One by one, 10 point defects in crystals that contain molybdenum are calculated with PET-MAD-S 1.6+D3(BJ) in UPET, with the goal of finding a change in volume per atom of 0.522 % within 0.080 %. Earlier calculations give the distance to the site's neighbours of each candidate, as listed in the following table.

```
candidate  crystal structure                                                                defect  mean distance to neighbours (Å)
WMoO4                  P-6m2    Ta-doped, +2% biaxial strain in the (0001) plane, cell of 24 atoms                             2.08
WMoTe2Se2               Imm2                                                               12.5% P                             2.42
WMoTeS3                 P3m1                                            Se-doped, cell of 36 atoms                             2.53
Mo2TeSe3                P3m1    As-doped, −3% biaxial strain in the (0001) plane, cell of 24 atoms                             2.54
W3MoTe8                 Pmm2                                            Bi-doped, cell of 24 atoms                             2.85
MoS2                P6_3/mmc                                            Br-doped, cell of 24 atoms                             2.59
WMo3Se5S3               P3m1                                                               16.7% N                             2.08
WMoSe2S2                P3m1                                            As-doped, cell of 24 atoms                             2.54
Mo2TeSe2S               P3m1  Bi-doped, +1.6% biaxial strain in the (0001) plane, cell of 24 atoms                             2.87
Mo4SeS7                   Cm                                                                25% Cr                             2.32
```

Within point defects in crystals that contain molybdenum, earlier results link a larger distance to the site's neighbours to a larger change in volume per atom in most cases, which offers a guide for the search.

1. We begin with Mo4SeS7 with 25% Cr, for which the calculation gives -1.339 %.
2. Being below the target, this result leads us to Bi-doped Mo2TeSe2S, which has a larger distance to the site's neighbours of 2.87 Å. The calculation returns 0.595 %.

This crystal is therefore the one being looked for, and the search stops.